## Target minimum direct gap of SiGeN2O (Cm): determination of the required strain along [010] under uniaxial stress

For SiGeN2O (Cm), the strain along [010] under uniaxial stress giving a minimum direct gap of 3.506 eV within 0.010 eV is located with PBE calculations in GPAW. Runs are restricted to -1.5, 0, +1.5 and +3 %, and no other settings can be used.

At +3 %, a value of 3.225 eV is obtained. The opening run at the outermost setting gave too low a value. The search was accordingly continued on the only side left, with 0 %, for which 3.437 eV was obtained. A linear estimate from the last two runs puts the target near -1.0 %. At -1.5 %, the closest setting available, 3.507 eV is obtained. The target of 3.506 eV is thus met within the tolerance, and the search is concluded after three runs.